The question for HfWO5 (Pmma) is which pressure gives a maximum zone-centre phonon frequency without LO shift of 1009.6 cm⁻¹ within 4.0 cm⁻¹. Runs with PET-MAD-S 1.6 in UPET settle it. Only the settings 0, 2.5, 5 and 10 GPa can be computed, and the search is restricted to them.

The search begins at 0 GPa, which gives 975.5 cm⁻¹.

Run one was made at the edge of the available settings. Its value was too low, which leaves settings on one side only. Setting 5 GPa comes next and gives 1011.4 cm⁻¹.

With this, the target is met and the search is complete.